### Which share of Pb replaced by Hf gives Si3Pb3N8 (P-6) the band gap we want

For Si3Pb3N8 (P-6), I look for the share of Pb replaced by Hf at which the band gap comes to 0.747 eV, within 0.100 eV, using r2SCAN in VASP. For the structures, I rely on relaxations done with PBE before the present calculations. The available runs cover 0, 33.3, 66.7 and 100 %, with nothing in between.

The first run, at 100 %, gives 2.687 eV.

The first run was made at an extreme of the available settings, and the value obtained was too high. Only the settings on one side therefore remain, and 33.3 % is taken next. It gives 0.732 eV.

That result is close enough to 0.747 eV, and the search ends after two runs.